For SiC (P6_3mc), I searched for the strain along [11-20] under uniaxial stress that gives a uniaxial stress of 4.82 GPa within 0.90 GPa, using PBEsol in CP2K. The setting can only take the values -2, -1, +1 and +2 %.

The initial calculation at -1 % gives -4.82 GPa. The value so far is too low. Since more stretching needs more tensile stress, the next setting to try is +1 %, which gives 4.58 GPa. That is within the tolerance of the target, so the search stops here after two runs.